## Which of the crystals of space group P6_3/mmc has the maximum zone-centre phonon frequency without LO shift we want

Here there are 11 crystals of space group P6_3/mmc, and the goal is the one whose maximum zone-centre phonon frequency without LO shift comes to 812 cm⁻¹, within 20 cm⁻¹. Each candidate is calculated separately with r2SCAN, using VASP.

Here is the mean nearest-neighbour distance for each candidate, taken from earlier calculations:

```
candidate  mean nearest-neighbour distance (Å)
SrAl2As2                                2.6576
Rb3Sb                                   3.7132
Nb2GeC                                  2.3373
Nb2PbC                                  2.4189
Ti3Ga                                   2.7852
BaMnO3                                  2.0953
Nb2SnC                                  2.3960
Ru                                      2.6669
ReB2                                    1.9584
MoC                                     2.1955
YAl3                                    2.8202
```

Among earlier results for crystals of space group P6_3/mmc, those with a larger mean nearest-neighbour distance mostly have a lower maximum zone-centre phonon frequency without LO shift, so that is what guides the choice here.

Our first pick is Nb2PbC. It comes out at 618 cm⁻¹. The value is too low. The next choice is therefore ReB2, which has a smaller mean nearest-neighbour distance of 1.9584 Å, and its result is 800 cm⁻¹. With that result, close to 812 cm⁻¹, this crystal is the one the search was looking for.